Using PBEsol in Quantum ESPRESSO, I searched for the strain along [100] under uniaxial stress that brings the density of VSeO (Cmmm) to 5.844 g/cm³, within 0.004 g/cm³. Runs can be done at -3.6, -2.4, -1.2 and 0 % and at no other setting.

The first run, at 0 %, gave 5.808 g/cm³. The current value is too low. Stretching a crystal usually lowers its density, so I chose -2.4 % as the next setting. It gave 5.875 g/cm³.

Drawing a straight line through the last two results, I expected the target near -1.3 %. The closest setting I could use was -1.2 %, which gave 5.845 g/cm³. Since this lies within the tolerance, no further runs were needed. The search took three runs in total.